Question: which of 14 crystals of three elements has an electronic permittivity of 4.142, within 0.200? Electronic permittivity was calculated one candidate at a time with PBE+D3(BJ) in Quantum ESPRESSO. The table lists the band gap for each candidate, from previous calculations.

```
candidate  structure  band gap (eV)
GaSBr           Pmmn            1.5
NaHO          P2_1/m            3.4
Sn2I3Br         P3m1            1.7
BiAsF10         P4/m            2.2
MgB2F8         P-3m1            8.1
CdSnBr6           R3            1.7
SbAsI6            R3            1.9
MgZnI4          P2/m            2.0
CaH2O2         P-3m1            4.3
InAgCl4         C2/m            1.8
Au2BrCl        I-4m2            1.6
InBrO           Pmmn            2.1
BeBrCl          Ima2            5.8
Na2MgF4       I4/mmm            5.9
```

The choice is guided by earlier results for crystals of three elements, where a larger band gap mostly came with a lower electronic permittivity.

First candidate: CaH2O2, with an electronic permittivity of 2.732. Below target, so the next candidate has a smaller band gap: NaHO at 3.4 eV. It gives 2.431. The result for NaHO moved away from the target, against the rule of thumb, so band gap is not the only factor. Since the value is too low, a smaller band gap is needed. Au2BrCl, with 1.6 eV, gives 5.687. Linear estimate from the last two points: band gap about 2.5 eV. Nearest candidate left: BiAsF10 at 2.2 eV. Result: 2.405. A linear estimate through the last two runs gives about 1.9 eV in band gap. The closest candidate not yet run is SbAsI6, at 1.9 eV. It gives 8.159. That is above target. Next is InBrO, with a larger band gap of 2.1 eV. Result: 4.217. That is close enough to 4.142 to be within the tolerance, so this crystal is the one sought.